Which share of In replaced by Al gives In4Sb3As (P-43m) a mean nearest-neighbour distance of 2.667 Å, within 0.006 Å? We address this with PET-OMat-S calculations in UPET. Calculations are available only at 0, 25, 50, 75 and 100 %.

We begin with 100 %, which gives 2.593 Å. The first run used a setting at one end of the range and gave a value that is too low. Only settings on one side remain. The next run therefore uses 75 %, which gives 2.620 Å. Fitting a straight line to the last two points gives roughly 31 %. The nearest setting we can use is 25 %. It returns 2.678 Å. The results at 25 % and 75 % bracket the target. The next run uses 50 %, between the two. This yields 2.650 Å. Settings 25 % and 50 % are adjacent, and their results enclose the target of 2.667 Å. Neither is within the tolerance. The search therefore ends without a match. The nearest result is 2.678 Å, obtained with 25 %. Interpolation suggests about 35 %.